The search covers 14 crystals of space group Cm. Sought: a transverse speed of sound of 1.51 km/s within 0.10 km/s, calculated with PBEsol in the unnamed plane-wave code, one candidate per run.

Known mean nearest-neighbour distance per candidate, taken from previous calculations:

```
candidate      mean nearest-neighbour distance (Å)
Y2ScBN4                                       1.79
Si9GeSn2                                      2.39
CdAg2SnTe3S                                   2.59
Ge3Sn3Te3SeS2                                 2.80
W2PN3                                         1.72
HfTiPb2N4                                     2.03
Y2ScInN4                                      2.29
B4AsP3                                        1.96
ZnCd3Te2SeS                                   2.52
Al3Ga2InP6                                    2.37
Al3In5As4P4                                   2.47
GaCd2AgSeS3                                   2.39
GaIn3Te2S4                                    2.45
AlGa3Te2S4                                    2.34
```

The choice of candidate relies on earlier results for crystals of space group Cm, in which a larger mean nearest-neighbour distance mostly came with a lower transverse speed of sound.

Starting with Y2ScBN4, the transverse speed of sound comes out as 2.38 km/s. Since the value is above the target, B4AsP3 follows, with its larger mean nearest-neighbour distance of 1.96 Å. It gives 6.50 km/s. Against the rule of thumb, B4AsP3 lands further from the target. The mean nearest-neighbour distance alone does not decide the result. Since the value is above the target, CdAg2SnTe3S follows, with its larger mean nearest-neighbour distance of 2.59 Å. It gives 1.52 km/s. This crystal meets the target within tolerance, found after three runs. End of search.